For ZrPtGe (half-Heusler), we look for the pressure that gives a lattice parameter a of 6.06 Å within 0.01 Å, using PBEsol calculations in VASP. Runs are possible only at 0, 2, 4 and 6 GPa, and the search therefore stays within this set.

At 0 GPa, the first calculation yields 6.13 Å. So far the value is too high. We know that pressure usually shortens the lattice parameters. The next run therefore uses 4 GPa and returns 6.08 Å.

Drawing a straight line through the last two results, we expect the target at about 5.6 GPa. The run at 6 GPa, the nearest setting, yields 6.06 Å. The value falls within the tolerance. We stop the search.